### Matching a chosen formation energy among crystals that contain iodine: a worked exercise

There are 10 candidates, all of them crystals that contain iodine. We want one with a formation energy of −1.890 eV/atom, accurate to 0.050 eV/atom. The calculations use PET-MAD-S 1.6, run in UPET.

Earlier calculations provide one number per candidate, the mean nearest-neighbour distance. The table shows them.

```
candidate           mean nearest-neighbour distance (Å)
Cs2SnPbI6 (P4/mmm)                                3.392
Li4AgI5 (I4/mmm)                                  2.983
ScCu2IN2 (P-6m2)                                  2.168
Cs3RbI4 (Im-3m)                                   3.951
CsSnICl2 (P4/mmm)                                 3.085
NaAsIN (R3m)                                      2.535
Bi4SeS3I4 (Pm)                                    2.822
Rb2CdPbI6 (P4/mmm)                                3.217
Cs4Sn3PbI12 (I4/m)                                3.306
Nb2Se8I (I422)                                    2.521
```

Earlier results for crystals that contain iodine show a trend. Those with a larger mean nearest-neighbour distance mostly have a lower formation energy. We use this to guide the choice. Step 1: calculate NaAsIN. The result is 0.047 eV/atom. This is too high. So we choose a crystal with a larger mean nearest-neighbour distance: Cs3RbI4, with 3.951 Å. It gives −1.888 eV/atom. The result agrees with the target −1.890 eV/atom within the tolerance. The search ends with this crystal after two runs.